The biaxial strain in the (110) plane at which the density of Ge3Pb (P-4m2) equals 6.25 g/cm³ within 0.01 g/cm³ is sought. Calculations are carried out with PET-OMat-S in UPET. Runs are restricted to the settings -1, -0.5, 0, +0.5 and +1 %.

The initial setting is +1 %, for which the calculation gives 6.13 g/cm³. Because stretching a crystal usually lowers its density and the current value is too low, 0 % is chosen for the next run. It yields 6.18 g/cm³.

From a linear estimate based on the last two results, the target is expected near -1.40 %. The closest setting that can be used is -1 %, where 6.25 g/cm³ is obtained. The target is thereby met within the tolerance, so no further runs are made.